Tuning the mean nearest-neighbour distance of NiF2 (rutile) by strain along [110] under uniaxial stress

Target: a mean nearest-neighbour distance of 2.0261 Å for NiF2 (rutile), within 0.0010 Å. Variable: strain along [110] under uniaxial stress. Method: PET-OMat-S in UPET 0.3.1. The set of possible settings is fixed. It consists of -0.8, 0, +0.8 and +1.6 %.

A first calculation at 0 % yields 2.0227 Å.

Because stretching a crystal usually moves its atoms apart and the current value is too low, the next setting to try is +1.6 %. This yields 2.0293 Å.

The last two runs define a straight line. It hits the target near +0.82 %. The run at +0.8 %, the nearest setting, gives 2.0285 Å.

The target of 2.0261 Å sits between two neighbouring settings, 0 % and +0.8 %. Neither result is within the tolerance. The best available choice is +0.8 %, which gives 2.0285 Å. A linear estimate places the target at about +0.47 %.